Determination of the biaxial strain in the (010) plane that gave TiTaSi3Ge (C222) the wanted density

The task was to find the biaxial strain in the (010) plane at which the density of TiTaSi3Ge (C222) reached 7.367 g/cm³, within 0.030 g/cm³. This was determined with PBEsol calculations in SIESTA. No runs could be made outside the settings -4.5, -3, -1.5 and 0 %.

Run one was done at -3 % and gave 7.743 g/cm³. Because stretching a crystal usually lowers its density, and because the value so far was too high, the search continued with -1.5 %. This run gave 7.553 g/cm³. A straight line through the last two runs reached the target at about 0.0 %. The nearest available setting was 0 %, which gave 7.364 g/cm³. This satisfied the target value, 7.367 g/cm³, within the tolerance. The search was stopped after three runs.